Our question concerns InP (zinc blende): which biaxial strain in the (111) plane yields a density of 4.599 g/cm³ within 0.010 g/cm³? We proceed by running WC calculations in SIESTA. Since calculations could be done at -0.75, 0, +0.75 and +1.5 % only, the question must be answered among these values.

The first run, at 0 %, gives 4.673 g/cm³. +0.75 % is the next choice: the value is too high, and stretching a crystal usually lowers its density. It yields 4.624 g/cm³. That was in the right direction but fell short, so the next run is at +1.5 %, further along, which gives 4.576 g/cm³. Here the search finds no suitable setting. 4.599 g/cm³ falls between the results of +0.75 % and +1.5 %, two neighbouring settings, and both lie outside the tolerance. The closest result is that of +1.5 %, namely 4.576 g/cm³, and a linear interpolation suggests +1.14 %.